# Lattice parameter a of PdWGe (P-62m) as a function of share of Ge replaced by Si

The task is to determine the share of Ge replaced by Si that brings the lattice parameter a of PdWGe (P-62m) to 6.215 Å, allowing a deviation of 0.005 Å. Each run is a PBEsol calculation in VASP. Consider only 0, 33.3, 66.7 and 100 %, since runs at any other setting are not possible here.

A first calculation at 100 % gives 6.157 Å. At the outermost setting the value is too low. The remaining candidates all lie on one side, and the next is 33.3 %. This run gives 6.228 Å. We next take 66.7 %, between 33.3 % and 100 %, whose results enclose the target. It gives 6.213 Å. This lies within the tolerance, and the search ends. The exact value 6.215 Å corresponds, by interpolation between runs, to about 62.2 %.